Here we search for the biaxial strain in the (001) plane that gives CsCl (CsCl type) a minimum direct gap of 6.56 eV, within 0.02 eV, using HSE06 in PySCF. The crystal structures were relaxed beforehand with another method, PBEsol. Keep in mind that runs can be done at -1.5, -0.75, 0, +0.75 and +1.5 % and nowhere in between.

At 0 %, the first result is 6.70 eV. We are too high, and a single run says nothing about the direction. So we also run at −0.75 %, which gives 6.74 eV. That step went the wrong way, so we try +0.75 %, on the other side. It gives 6.61 eV. A straight line through the last two runs reaches the target at about +1.33 %. The nearest available setting is +1.5 %, which gives 6.52 eV. Neither +0.75 % nor +1.5 % lands within the tolerance, although their results lie on either side of 6.56 eV. Of the two, +1.5 % comes closest, with 6.52 eV. Linear interpolation suggests the target would be met at about +1.17 %.